### Search over biaxial strain in the (001) plane for a chosen electronic permittivity of C (diamond)

The question is which biaxial strain in the (001) plane brings the electronic permittivity of C (diamond) to 5.935, within 0.007. Each run uses PBEsol in Quantum ESPRESSO 7.5. The search is limited to runs at -1.5, 0, +1.5 and +3 %.

Run one: 0 %, with 5.840. The value falls short of the target, and the right direction is not yet clear. At +3 %, the result is 5.937.

That meets the target of 5.935 within tolerance. The search stops here, after two runs. Interpolating between runs puts exactly 5.935 at about +2.94 %.